**Finding the biaxial strain in the (110) plane at which Ga4AsPN2 (I-42m) reaches the wanted volume per atom**

For Ga4AsPN2 (I-42m), the aim is to find the biaxial strain in the (110) plane at which the volume per atom becomes 16.510 Å³, within 0.030 Å³. This was done with PBEsol, using VASP 6.6.1. I should say that runs are possible at 0, +1, +2 and +3 % and at nothing in between.

I started at 0 %, which gave 15.878 Å³. Up to now the value is too low. It is known that stretching a crystal usually gives it more volume. Following that, the search moves on to +1 %, where the result is 16.090 Å³. Drawing a straight line through the last two results puts the target at roughly +3.0 %. The closest setting I could use was +3 %, and it gave 16.502 Å³. That meets the target within the tolerance, so there was no need to go further. In all, the search used three runs.